The search covers 9 crystals of space group P4_2/mnm. Transverse speed of sound is calculated successively with MACE-MPA-0 in MACE 0.3.16 until a value within 0.10 km/s of 2.58 km/s is found. Earlier calculations give the following volume per atom for each candidate.

| candidate | volume per atom (Å³) |
|---|---|
| Be3B2O6 | 7.03 |
| Ti2Sn3O10 | 11.79 |
| HfO2 | 12.74 |
| ZnO | 13.04 |
| Ni2TeO6 | 10.80 |
| SnO2 | 12.53 |
| NbNi4P2 | 11.88 |
| CaTa2O6 | 12.96 |
| TiO2 | 10.68 |

Among crystals of space group P4_2/mnm, a larger volume per atom has mostly gone with a lower transverse speed of sound in earlier results, and the search uses this.

The search starts with TiO2, which gives 5.00 km/s. Too high. Next candidate with a larger volume per atom: ZnO (13.04 Å³), result 2.43 km/s. Linear estimate from the last two results: volume per atom ≈ 12.90 Å³. Nearest remaining candidate: CaTa2O6 (12.96 Å³), result 3.37 km/s. Status: no match. Expected volume per atom range, from the results so far and the search rule: 12.96 Å³ to 13.04 Å³. Untried candidates in that range: none. Closest result: ZnO, with 2.43 km/s.